## Searching crystals that contain indium for a given minimum direct gap

Which of these 11 crystals that contain indium has a minimum direct gap of 1.56 eV, within 0.10 eV? We find out by calculating one candidate after another with r2SCAN in VASP 6.6.1. The crystal structures were relaxed beforehand with PBEsol, a different method from the one used here.

The mean atomic mass of every candidate is already known:

| candidate | structure | mean atomic mass (u) |
|---|---|---|
| GaIn2AsP2 | I-4m2 | 72.7 |
| ScInN2 | Pmma | 46.9 |
| Ga4InSb2P3 | Cm | 73.0 |
| Sc2GaInB2N6 | C2 | 31.7 |
| YScIn2N4 | P4/mmm | 52.4 |
| Al4In3As4P3 | R3m | 60.4 |
| In2Te5 | I4/m | 123.9 |
| InPO4 | P3_121 | 35.0 |
| In2AuCl3 | P-3m1 | 88.8 |
| Al3InN4 | P6_3mc | 31.5 |
| AlIn2AsP2 | Cm | 65.6 |

Among crystals that contain indium, a higher mean atomic mass has mostly gone with a smaller minimum direct gap in earlier results, so the search uses that.

The first crystal calculated is Al4In3As4P3. Result: 1.36 eV. Since that is too low, we pick a crystal with a lower mean atomic mass, namely ScInN2 at 46.9 u. It gives 1.49 eV. That matches the target of 1.56 eV, so this crystal is the one, found after two runs.